# Adjusting biaxial strain in the (010) plane to bring HfTiO4 (Cm) to a target density

I search for the biaxial strain in the (010) plane that gives HfTiO4 (Cm) a density of 5.670 g/cm³ (tolerance 0.010 g/cm³), calculating with PBE in GPAW. Runs are possible at 0, +1, +2 and +3 % only, so I have to work with those points.

At 0 % the first run gives 5.877 g/cm³. The last result is too high, and stretching a crystal usually lowers its density. I therefore chose +2 % as the next setting. Result: 5.737 g/cm³. A straight line through the last two runs reaches the target at about +3.0 %. The nearest available setting is +3 %, which gives 5.667 g/cm³. That is within the tolerance, so I stop here after three runs.